Volume per atom of Ga3InO6 (Cm) as a function of biaxial strain in the (010) plane

At which biaxial strain in the (010) plane does the volume per atom of Ga3InO6 (Cm) equal 11.72 Å³, within 0.02 Å³? The question is answered by PBE calculations in the unnamed plane-wave code. Runs are restricted to the settings -3, -2, -1 and 0 %.

The first run, at 0 %, gives 11.88 Å³. At this stage the result was too high. It is known that stretching a crystal usually gives it more volume. Accordingly, the search moved to −2 %, where the calculated value was 11.56 Å³. A linear estimate from the last two runs places the target near −1.0 %. The closest available setting is −1 %, which gives 11.72 Å³. This result lies within the tolerance, and the search ended.